Which of 10 crystals that contain indium has a maximum zone-centre phonon frequency without LO shift of 356.3 cm⁻¹, within 20.0 cm⁻¹? To find out, we calculate the maximum zone-centre phonon frequency without LO shift with r2SCAN in VASP 6.6.1 for one candidate after another. The volume per atom of each candidate is known from earlier calculations and is listed below.

| candidate | volume per atom (Å³) |
|---|---|
| GaIn3N4 (P-43m) | 14.501 |
| SrInSn (P6_3/mmc) | 31.621 |
| InBO3 (R-3c) | 10.535 |
| Al2InBi3 (P3m1) | 34.553 |
| Sc2Ga3InN6 (P-3m1) | 10.633 |
| In2Pt (antifluorite) | 21.954 |
| In2O (Pn-3m) | 21.253 |
| GaInCdO4 (R3m) | 12.838 |
| AlIn2Sb3 (Imm2) | 33.155 |
| Y2AlInN4 (P2/m) | 12.570 |

We rely on a trend seen in earlier results for crystals that contain indium. Those with a larger volume per atom mostly have a lower maximum zone-centre phonon frequency without LO shift.

The first candidate is GaIn3N4, whose maximum zone-centre phonon frequency without LO shift comes out at 611.4 cm⁻¹.

The value is too high, which points to a larger volume per atom. The next choice, In2Pt at 21.954 Å³, yields 137.1 cm⁻¹.

Drawing a straight line through the last two results, we expect the target near a volume per atom of 18.510 Å³. In2O, with 21.253 Å³, is the nearest remaining candidate and gives 326.3 cm⁻¹.

No candidate was found. Going by the results collected and the rule used to choose candidates, a crystal that meets the target would have a volume per atom between 14.501 Å³ and 21.253 Å³. None of the candidates still untried falls there. The best result, 326.3 cm⁻¹, belongs to In2O.